How I found the biaxial strain in the (11-20) plane for a chosen mean nearest-neighbour distance in ZrNb2MoN4 (P-3m1)

Here the goal is a mean nearest-neighbour distance of 2.197 Å for ZrNb2MoN4 (P-3m1), to within 0.002 Å, by adjusting the biaxial strain in the (11-20) plane. I did the calculations with PBEsol in VASP. My runs are limited to -2, -1, 0, +1 and +2 %, with nothing in between.

My first run was at -1 %, which gives 2.189 Å. At this point the value is too low. Since stretching a crystal usually moves its atoms apart, I moved to 0 %, which gave 2.198 Å. That falls inside the tolerance, and the search took two runs in total.